The minimum direct gap of GaAlAs2 (C222) is to be brought to 1.726 eV (tolerance 0.030 eV) by varying the biaxial strain in the (010) plane. Each run uses GLLB-SC in GPAW. All structures had been relaxed with PBE prior to the calculations. The calculations can be done at -1.5, 0, +1.5 and +3 % and at no other settings.

Run 1, at +1.5 %, gives 1.472 eV. Too low. One run does not show which way to go, so a second run at +3 %: 1.206 eV. A straight line through the last two runs reaches the target at about +0.1 %. Nearest available setting 0 %: 1.742 eV. The target was 1.726 eV, and this result is within tolerance. Done.

Each of the runs above appears in the following table, earliest first.

| strain (%) | minimum direct gap (eV) |
|---|---|
| 1.5 | 1.472 |
| 3 | 1.206 |
| 0 | 1.742 |